Here the question is which of 10 crystals of four elements has a formation energy of −3.1826 eV/atom, within 0.1000 eV/atom. To answer it, I calculate the formation energy with PBEsol in the unnamed code, one crystal at a time.

For each candidate, the volume per atom is known from earlier calculations and is given here.

\begin{tabular}{lrr}
\hline
candidate & structure & volume per atom (Å³) \\
\hline
Lu2TaN3O & Immm & 13.030 \\
SrCaTi2O6 & R3 & 12.415 \\
ZrHfPb2O6 & P4/mmm & 14.090 \\
KYPdO3 & Imm2 & 13.670 \\
AlGa3Bi3As & Pmm2 & 29.301 \\
Sc2NbSbO8 & Cm & 13.643 \\
Ba2TaInO6 & Fm-3m & 14.142 \\
Ge3SnTe2Se2 & Cm & 25.152 \\
LiTaCu2Te4 & P-42m & 27.620 \\
Al2Ga3InSb6 & Cm & 29.706 \\
\hline
\end{tabular}

Within crystals of four elements, the earlier data show that a larger volume per atom usually means a higher formation energy. This guides which crystal I look at next. For Ge3SnTe2Se2, the first crystal I calculate, the result is −0.2056 eV/atom. The result lies above the target. Next I take Lu2TaN3O, with a smaller volume per atom of 13.030 Å³, and obtain −1.6933 eV/atom. To bring the value down, I go to a crystal with a smaller volume per atom: SrCaTi2O6 (12.415 Å³). It gives −3.1745 eV/atom. This is the crystal I was looking for, so the search ends here.